Which of 9 sheets that contain tin has an ionisation energy of 5.4 eV, within 0.1 eV? The ionisation energy is calculated with PBE0@PBE in GPAW 26.7.0, one candidate at a time. The atomic positions and cell shapes come from an earlier relaxation with rev-vdW-DF2. The table below lists the band gap for each candidate, taken from earlier calculations.

```
candidate	form	band gap (eV)
Sn2BiSb3Te8	2 layers	1.05
SnSe	2 layers	1.85
PtSnS4	single layer	2.75
SnPS3	single layer	2.98
BaSnF4	single layer	5.88
GeSnBi4Te8	single layer	1.61
GeSnSeS	2 layers	1.91
SnPbBr4	2 layers	3.71
ZrSnF6	2 layers	6.00
```

Earlier calculations on sheets that contain tin show that the ionisation energy mostly increases with the band gap. This rule, which we apply only to sheets that contain tin, guides the choice.

For the first candidate, PtSnS4, we obtain an ionisation energy of 7.1 eV. This is too high, so we turn to a crystal with a smaller band gap: Sn2BiSb3Te8, with 1.05 eV. It gives 5.0 eV. Drawing a straight line through the last two points, we expect the target near a band gap of 1.37 eV. The closest remaining candidate is GeSnBi4Te8, at 1.61 eV, which yields 5.4 eV. We have found the crystal we were looking for, which ends the search.